The aim of this part of the work was to locate the biaxial strain in its plane for which the film height of TaSe2 (single layer) equals 3.32 Å within a tolerance of 0.01 Å. The calculations were carried out with PET-OMat-S in UPET 0.3.1. Since runs are possible only at -2, -1, 0, +1 and +2 %, the answer is restricted to these values.

The search started from 0 %, which gives a value of 3.35 Å.

Being too high, this result called for a second run to establish the direction of change. At +2 %, we obtain 3.30 Å.

A straight line through the last two results reaches the target at about +1.2 %. The nearest available setting is +1 %, which gives 3.33 Å.

The result is thus within the tolerance, and the search concluded after three runs in total.